## Finding a target density among crystals with the zinc-blende structure

Among 10 crystals with the zinc-blende structure, a density of 5.44 g/cm³ (tolerance 0.10 g/cm³) is sought. Each candidate is calculated in turn with LDA using GPAW.

Each candidate's mean atomic mass is available in advance, as listed here.

```
candidate  mean atomic mass (u)
InBi                     161.90
AlAs                      50.95
CaTe                      83.84
AlP                       28.98
AgI                      117.39
SiGe                      50.36
GaGe                      71.18
NiSb                      90.23
GaN                       41.87
GaAs                      72.32
```

For crystals with the zinc-blende structure, previous results link a higher mean atomic mass to a higher density in most cases, which informs the next choice.

1. First calculated: AlP, at 2.40 g/cm³.
2. The result falls short of the target. Next is a crystal with a higher mean atomic mass, NiSb (90.23 u), which gives 7.02 g/cm³.
3. The straight line through the last two results reaches the target at a mean atomic mass of about 69.28 u, and GaGe (71.18 u) is closest among those left. It gives 5.21 g/cm³.
4. A straight line through the last two results puts the target at a mean atomic mass of about 73.60 u. Of the remaining candidates, GaAs comes nearest, with 72.32 u. It gives 5.38 g/cm³.

This is the crystal sought, and the search ends.